Among 11 sulfur-doped crystals, one with a substitution energy of 2.730 eV within 0.100 eV is searched for. Each candidate is calculated in turn with r2SCAN using the unnamed code.

The change in volume per atom of each candidate is known from earlier calculations and is listed below.

| candidate | crystal structure | defect | change in volume (%) |
|---|---|---|---|
| ThBaTe4 | C2/m | S-doped, cell of 36 atoms | -0.9 |
| Ti4C3N | Pm-3m | S-doped, cell of 32 atoms | 3.4 |
| Ta2F | Fmmm | S-doped, cell of 36 atoms | 1.2 |
| Ni3O8 | R-3 | S-doped, cell of 33 atoms | 3.7 |
| ZnAl2O4 | spinel | S-doped, cell of 28 atoms | 4.7 |
| CdSiAs2 | I-42d | S-doped, cell of 32 atoms | 0.0 |
| SrSiO3 | C2/c | S-doped, cell of 30 atoms | 4.9 |
| CaV2O6 | C2/m | S-doped, cell of 54 atoms | 2.6 |
| Ca3SiO | Imma | S-doped, cell of 30 atoms | 5.8 |
| Hf3TiC2N2 | P4mm | S-doped, cell of 32 atoms | 2.9 |
| TiZn3AgP4 | P-43m | S-doped, cell of 36 atoms | 0.1 |

In choosing among the candidates, use is made of the observation that, for sulfur-doped crystals, a larger change in volume per atom mostly goes with a higher substitution energy.

A substitution energy of -1.840 eV is obtained for S-doped TiZn3AgP4, the first candidate. Too low. A larger change in volume per atom is chosen next, that of S-doped Ca3SiO (5.8 %), which yields 3.350 eV. A linear estimate from the last two results places the target near a change in volume per atom of 5.1 %. The closest remaining candidate, S-doped SrSiO3 at 4.9 %, yields 3.249 eV. Too high. A smaller change in volume per atom is chosen next, that of S-doped ZnAl2O4 (4.7 %), which yields 4.913 eV. Contrary to the rule of thumb, S-doped ZnAl2O4 lies further from the target, which shows that the change in volume per atom alone does not decide. The search goes on. Since the value is too high, S-doped CaV2O6 is calculated next for its smaller change in volume per atom of 2.6 %. The result is 2.797 eV. This crystal is therefore the one that was sought, and the search ends.